Goal: among 10 crystals with the rock-salt structure, find one with a longitudinal speed of sound of 3.586 km/s, within 0.100 km/s. Longitudinal speed of sound is calculated one candidate at a time with PBE in VASP 6.6.1.

Earlier calculations supply volume per atom for all candidates, listed below.

```
candidate,volume per atom (Å³)
SnC,13.8
LuN,13.4
NbP,16.3
HfN,11.7
YP,22.8
YN,14.7
SnTe,33.0
GeC,10.5
SrSe,31.3
SiC,8.4
```

Earlier results for crystals with the rock-salt structure show that a larger volume per atom mostly comes with a lower longitudinal speed of sound. This guides the choice of candidate.

First candidate: LuN. Longitudinal speed of sound: 5.656 km/s.

The result is above target, so YP, with a larger volume per atom of 22.8 Å³, is next. It gives 6.125 km/s.

YP breaks the rule of thumb. Other factors besides volume per atom matter here. Result too high. Next candidate SnTe, volume per atom 33.0 Å³, larger than before. Result 3.522 km/s.

Target met. This crystal ends the search after three runs.